We search 11 crystals that contain copper for a density of 8.377 g/cm³, allowing 0.200 g/cm³. One candidate at a time is calculated with PET-OMat-S in UPET 0.3.1. For all candidates, the mean atomic mass is known in advance:

| candidate | structure | mean atomic mass (u) |
|---|---|---|
| Co2CuPt | Pmmm | 94.12 |
| Al2CuRu | Amm2 | 54.64 |
| GaCuAg5Sn | Pmm2 | 98.92 |
| ZrZnCu2Se4 | I-42m | 74.95 |
| NiCuSn | P3m1 | 80.32 |
| CoNiCu2 | I-4m2 | 61.18 |
| CdCuAgSiSe4 | I-4 | 78.47 |
| CoCuRu2 | P-6m2 | 81.15 |
| NiCu2 | fluorite | 61.93 |
| LiScCu2O4 | P4/mmm | 30.37 |
| CuS | P4_2/mmc | 47.80 |

Among crystals that contain copper, a higher mean atomic mass mostly goes with a higher density, as earlier results show. The search uses this to pick candidates.

The calculation for ZrZnCu2Se4, the first candidate, gives 5.268 g/cm³. The result is too low. With a higher mean atomic mass of 98.92 u, GaCuAg5Sn is next and gives 9.282 g/cm³. The linear estimate from the last two results places the target near a mean atomic mass of 93.52 u. The closest candidate left is Co2CuPt (94.12 u), which yields 12.531 g/cm³. The step to Co2CuPt went the wrong way, contrary to the rule of thumb. The mean atomic mass is only part of the picture. To bring the result down, NiCuSn was taken next, as its mean atomic mass of 80.32 u is lower. It gave 8.341 g/cm³. That meets the tolerance. The search ends here after four runs.